Search for a target longitudinal speed of sound among crystals that contain platinum

The aim is to find, among 12 crystals that contain platinum, one with a longitudinal speed of sound of 4.57 km/s to within 0.05 km/s. Candidates are calculated one after another using PET-OMat-S in UPET 0.3.1. Values of the mean nearest-neighbour distance, taken from earlier calculations, are shown for every candidate in the table.

| candidate | structure | mean nearest-neighbour distance (Å) |
|---|---|---|
| Pd3Pt3SiGe2 | Pm | 2.49 |
| Ni2Pt2Si3Ge | Pm | 2.39 |
| NiPd2PtSi2 | P3m1 | 2.42 |
| AlPt | P2_13 | 2.62 |
| MnFe4CoPt2 | P-6m2 | 2.53 |
| FeCoPt | I4mm | 2.51 |
| Y3ScPt4Bi4 | P-43m | 2.87 |
| InCuAgPt | Pmmm | 2.81 |
| Ni2PdPt | P4mm | 2.53 |
| Fe2Co3Pt3 | P4mm | 2.54 |
| Mg2PtSn | P6_3/mmc | 2.72 |
| CoNiPt2 | R-3m | 2.64 |

Among crystals that contain platinum, a larger mean nearest-neighbour distance has mostly gone with a lower longitudinal speed of sound in earlier results. The choice of candidate follows this.

First in line is MnFe4CoPt2. Its calculated longitudinal speed of sound is 4.96 km/s.

Too high a result leads to CoNiPt2, a candidate with a larger mean nearest-neighbour distance (2.64 Å). The calculation gives 4.58 km/s.

The result matches the target of 4.57 km/s within the tolerance, so this is the crystal that was looked for.